This record follows a search through 11 aluminium vacancies for a defect formation energy of 2.77 eV, within 0.30 eV. Each candidate is calculated in turn with PBE, using VASP.

Earlier calculations give the outward shift of the neighbours for every candidate, as shown in the following table.

```
candidate	crystal structure	defect	mean outward shift of neighbours (Å)
Al4C3	R-3m	Al vacancy (1-fold site), cell of 27 atoms	0.2
Al3Ga3AsP5	Cm	Al vacancy (next to 1 As and 3 P), cell of 23 atoms	0.0
Al5AsP4	R3m	Al vacancy (site 3 of 5), cell of 29 atoms	-0.1
AlGa2Sb3	P3m1	Al vacancy, cell of 23 atoms	-0.3
Al3GaSbAs2P	Amm2	Al vacancy (next to 2 As, 1 P and 1 Sb), cell of 31 atoms	-0.2
CdAl2O4	spinel	Al vacancy, cell of 27 atoms	0.3
ZnAl6	R-3m	Al vacancy (site 1 of 3), cell of 27 atoms	0.0
GaAlN2	Cm	Al vacancy (site 1 of 3), cell of 35 atoms	0.2
Hf2AlW2C3	P-3m1	Al vacancy, cell of 47 atoms	0.0
TaAl10W	P312	Al vacancy (site 1 of 5), cell of 35 atoms	0.0
Al4SbAsP2	P-42m	Al vacancy, cell of 31 atoms	-0.2
```

Earlier results for aluminium vacancies show that those with a larger outward shift of the neighbours mostly have a higher defect formation energy. This guides the choice of the next candidate.

The first candidate is the Al vacancy in CdAl2O4, whose defect formation energy comes out at 10.69 eV. The value is too high, which points to a smaller outward shift of the neighbours. The next choice, the Al vacancy in Al3GaSbAs2P at -0.2 Å, yields 2.72 eV. This is the crystal we were looking for, and the search ends here.